**Volume per atom of NiPdSi2 (Pmc2_1) as a function of biaxial strain in the (100) plane**

This section finds the biaxial strain in the (100) plane giving NiPdSi2 (Pmc2_1) a volume per atom of 13.44 Å³, within 0.01 Å³, using PET-OMat-S calculations in UPET. The permitted settings are -3, -2, -1 and 0 %. No other values can be requested.

Starting value: 13.54 Å³ at 0 %.

The current value is too high. Since stretching a crystal usually gives it more volume, the next setting is -1 %, which gives 13.48 Å³.

A straight line through the last two runs reaches the target at about -1.7 %. The nearest available setting is -2 %, which gives 13.42 Å³.

Result: no setting within the tolerance. Neighbouring settings -2 % and -1 % give values on either side of 13.44 Å³. The nearer one is -2 %, at 13.42 Å³. Interpolating linearly, 13.44 Å³ would be reached at about -1.7 %.

All runs, in chronological order:

| strain (%) | volume per atom (Å³) |
|---|---|
| 0 | 13.54 |
| -1 | 13.48 |
| -2 | 13.42 |